**Computational search for a given band gap in crystals of space group Cmc2_1**

Among 13 crystals of space group Cmc2_1, one with a band gap of 3.500 eV, within 0.200 eV, is sought. The band gap is calculated for one candidate at a time at the HSE06 level with the unnamed code. Earlier calculations provide the formation energy of every candidate, and these values are collected below.

\begin{tabular}{lr}
\hline
candidate & formation energy (eV/atom) \\
\hline
Ag2SiTe3 & -0.165 \\
Ge2N2O & -0.590 \\
Sr2ZnAsP & -1.074 \\
CdHg2Se2S & -0.452 \\
LuTaO4 & -3.269 \\
Cu2SiS3 & -0.584 \\
MgZrTiO5 & -3.248 \\
YTaO4 & -3.329 \\
MoP2 & -0.617 \\
Mg2ZnSe2S & -1.269 \\
Ga3AsN2 & -0.341 \\
TaZn2N3 & -0.578 \\
ScTaO4 & -3.208 \\
\hline
\end{tabular}

For crystals of space group Cmc2_1, it is known from earlier results that the band gap is mostly smaller where the formation energy is higher. This relation is applied when candidates are chosen.

A value of 0.587 eV is obtained for CdHg2Se2S, the first candidate. As the result is too low, ScTaO4 is calculated next, its formation energy of -3.208 eV/atom being lower. It yields 5.142 eV. As the result is too high, Sr2ZnAsP is calculated next, its formation energy of -1.074 eV/atom being higher. It yields 1.226 eV. Since this result is too low, a crystal with a lower formation energy is selected next: Mg2ZnSe2S, with -1.269 eV/atom, which gives 3.494 eV. This result is within the tolerance, so this crystal was identified as the one sought.